We search for the thickness of a film with (111) faces that brings the minimum direct gap of K2S (antifluorite) to 2.405 eV, with a tolerance of 0.008 eV. Each run uses TPSS in VASP. The geometries used here come from earlier relaxations with r2SCAN. The choice of settings is limited to 4.2, 8.5, 12.7 and 17 Å.

At 8.5 Å, the first calculation yields 2.355 eV. The result falls short of the target. A second run at 4.2 Å is needed to see the trend, and it yields 2.234 eV. That step went in the wrong direction. A run at 12.7 Å, on the opposite side, yields 2.407 eV. The target is reached at 12.7 Å, with 2.407 eV. This took three runs.